This search fixes the strain along [010] under uniaxial stress for which Li3FeN2 (Ibam) reaches a density of 3.327 g/cm³, give or take 0.007 g/cm³. Calculations: PBEsol, VASP. We can run the calculations only at -2.4, -1.2, 0, +1.2 and +2.4 %.

At +2.4 % the calculation returns 3.306 g/cm³. So far the value is too low, and stretching a crystal usually lowers its density. This points to 0 % as the next setting. It gives 3.375 g/cm³.

The linear estimate from the last two runs points to +1.7 %. We run at +1.2 %, the closest setting we have, and get 3.340 g/cm³. Between the neighbouring settings +1.2 % and +2.4 %, the result passes 3.327 g/cm³, but neither run lands within the tolerance. The closest setting is +1.2 % with 3.340 g/cm³. A linear estimate places the target at roughly +1.7 %.

Here are the runs from this entry, in the order they ran.

| strain (%) | density (g/cm³) |
|---|---|
| 2.4 | 3.306 |
| 0 | 3.375 |
| 1.2 | 3.340 |